Which biaxial strain in the (111) plane gives CoSi2 (fluorite) the wanted maximum zone-centre phonon frequency without LO shift

Target: a maximum zone-centre phonon frequency without LO shift of 350 cm⁻¹, within 1 cm⁻¹, for CoSi2 (fluorite). Setting varied: biaxial strain in the (111) plane. Method: PET-OMAD-S in UPET 0.3.1. Calculations are available only at -2.25, -1.5, -0.75 and 0 %.

Run one, at 0 %: 340 cm⁻¹. Starting from an end of the range gave a value that was too low. All remaining settings lie on one side, and -0.75 % is next. The result is 346 cm⁻¹. Drawing a straight line through the last two points puts the target near -1.25 %. At -1.5 %, the nearest available setting, the value is 353 cm⁻¹. No setting meets the tolerance. The results for -1.5 % and -0.75 % bracket the target of 350 cm⁻¹, but neither lies within tolerance. The closest is -1.5 %, at 353 cm⁻¹. A straight line between the two results reaches 350 cm⁻¹ at about -1.18 %.

The runs, in the order performed, are as follows.

```
strain (%)  max. phonon at Γ, no LO shift (cm⁻¹)
0                                            340
-0.75                                        346
-1.5                                         353
```